Which of the point defects in crystals that contain nitrogen has the wanted change in volume per atom

The question was which of 12 point defects in crystals that contain nitrogen had a change in volume per atom of 5.343 %, within 0.100 %. I calculated the change in volume per atom for one candidate at a time with PBEsol in VASP 6.6.1.

For each candidate, the distance to the site's neighbours from earlier calculations is shown in the table.

| candidate | crystal structure | defect | mean distance to neighbours (Å) |
|---|---|---|---|
| Al3Ga2N5 | R-3m | 16.7% Si | 1.97 |
| NbN | WC type | 12.5% S | 2.33 |
| Al2PN | R3m | 25% Si | 1.77 |
| Zr4Hf3C2N5 | I4mm | 20% O | 2.30 |
| Sc5AlN6 | P2/m | Zr-doped, cell of 24 atoms | 2.23 |
| Hf2Ti2C3N | R3m | 8.33% B | 2.25 |
| GaAlN2 | C222 | Zn-doped, −1.5% biaxial strain in the (110) plane, cell of 32 atoms | 1.99 |
| ZrHfN2 | P-3m1 | V-doped, cell of 32 atoms | 2.21 |
| Si4GeSnN8 | P1 | B-doped, cell of 28 atoms | 1.66 |
| HfTi3CN | Amm2 | W-doped, cell of 24 atoms | 2.12 |
| Hf3NbN4 | C2/m | 16.7% Na | 2.31 |
| TaMoN2 | P3m1 | O-doped, cell of 32 atoms | 2.24 |

Among point defects in crystals that contain nitrogen, earlier results showed distance to the site's neighbours and change in volume per atom mostly rising together: a larger distance to the site's neighbours usually meant a larger change in volume per atom. This guided the choice.

I started with Zn-doped GaAlN2, which gave 0.626 %. The result fell short, so the next pick was NbN with 12.5% S, which has a larger distance to the site's neighbours (2.33 Å). That gave 5.381 %. That matched the target of 5.343 % within the tolerance, which made this crystal the answer.